## Controlling the density of states near the Fermi level of YCd (CsCl type) through the share of Y replaced by Lu

Which share of Y replaced by Lu brings the density of states near the Fermi level of YCd (CsCl type) to 0.82 states/eV per atom, within 0.01 states/eV per atom, was established by successive PBEsol calculations with SIESTA. The underlying structures are those obtained from an earlier relaxation with r2SCAN. Calculations are available only at 0, 33.3, 66.7 and 100 %, so the search is confined to these settings.

The value obtained at 33.3 %, the starting point, is 0.89 states/eV per atom. This is too high, and a single run does not show in which direction to move, so a second calculation is made at 100 %. It gives 0.77 states/eV per atom.

From the last two runs, a linear estimate puts the target at roughly 72 %. The closest setting that can be used is 66.7 %, where the value is 0.82 states/eV per atom. That result falls within the tolerance, which brought the search to an end.